**Search for a target ionisation energy among films with (001) faces**

The aim is to find, among 16 films with (001) faces, a crystal whose ionisation energy equals 10.10 eV to within 0.30 eV. Candidates are evaluated successively by HSE06@PBE calculations with GPAW. Prior to these calculations, all structures had been relaxed using r2SCAN.

Earlier calculations provide the band gap for every candidate, as summarised in the following table.

| candidate | crystal structure | film | band gap (eV) |
|---|---|---|---|
| SrSnTe2(001) | – | 13 Å, Sn at the surface | 1.083 |
| MgGeO3(001) | Pnma | 5.0 Å | 3.929 |
| Cs3HF2(001) | Immm | 19.2 Å | 2.997 |
| MgF2(001) | Pa-3 | 7.4 Å | 7.835 |
| Li9Bi2Sb(001) | Immm | 14.0 Å | 1.280 |
| SnO2(001) | Pbcn | 5.2 Å | 2.429 |
| CaZnF4(001) | I4_1/a | 11.0 Å | 7.493 |
| Li4HN(001) | I4_1/a | 4.9 Å | 2.043 |
| Ag2CO3(001) | P2_1/m | 4.9 Å | 2.897 |
| CsI3(001) | Pnma | 15.7 Å | 2.773 |
| BaO(001) | rock salt | 11.0 Å | 3.306 |
| SnS2(001) | Fd-3m | 5.2 Å | 2.224 |
| ZrGeO4(001) | I4_1/a | 7.9 Å | 5.774 |
| GeSnO4(001) | I4_1/a | 10.7 Å | 3.020 |
| YN(001) | rock salt | 14.6 Å | 1.327 |
| RbF(001) | rock salt | 11.5 Å | 6.789 |

Earlier results for films with (001) faces show that those with a larger band gap mostly also have a higher ionisation energy. This tendency guides the choice of candidates.

For the first candidate, CsI3(001), the calculation yields 6.60 eV. With the result too low, ZrGeO4(001) is selected for its larger band gap (5.774 eV). Its calculated value is 8.74 eV. A linear estimate from the two most recent results suggests a band gap of approximately 7.681 eV. The nearest remaining candidate is MgF2(001), with 7.835 eV, which yields 9.97 eV. This crystal is therefore the one sought, and the search ends after three runs.